At which biaxial strain in the (0001) plane does Ga5InN6 (P3m1) have a volume per atom of 11.8 Å³, within 0.1 Å³? The calculations below, done with PBEsol in VASP, answer this. Settings other than -1.5, 0, +1.5 and +3 % cannot be run.

Starting at +3 % gives 12.6 Å³. The value so far is too high. Since stretching a crystal usually gives it more volume, the next run was 0 %, which gave 12.0 Å³. The last two runs give a linear estimate of about −1.0 %. The next run is at −1.5 %, the nearest setting, and gives 11.7 Å³. The result is within the tolerance. The search is finished after three runs.